A search over crystals of space group P-4m2 for a given band gap

We want to find, among 14 crystals of space group P-4m2, one with a band gap of 3.796 eV, give or take 0.200 eV. I calculate the band gap with G0W0@PBEsol in VASP for one candidate after the other. Before these calculations, the structures had been relaxed with PBEsol.

Here are the candidates with their mean atomic masses, which are known in advance:

| candidate | mean atomic mass (u) |
|---|---|
| Mg2SeS | 39.91 |
| SiSnC2 | 42.70 |
| Al2Ga2As3P | 56.14 |
| HfTiNi2Si2 | 66.65 |
| AlBN2 | 16.45 |
| ScGaN2 | 35.67 |
| ZrHfN2F2 | 55.95 |
| Zn2TeSe | 84.33 |
| ZrHfO4 | 55.62 |
| ZrHfS4 | 66.33 |
| TiSi3C4 | 22.52 |
| ZrHfSe4 | 97.60 |
| MgZnO2 | 30.42 |
| GaAlSb2 | 85.06 |

In earlier results for crystals of space group P-4m2, the ones with a higher mean atomic mass were mostly the ones whose band gap was smaller, and that guided the order of the search. The first calculation, for ZrHfS4, gave 1.340 eV. That is too low, so the next candidate has a lower mean atomic mass: MgZnO2, with 30.42 u. It gave 3.736 eV. That matches the target of 3.796 eV within the tolerance, so this is the crystal I was looking for. It took two runs to find it.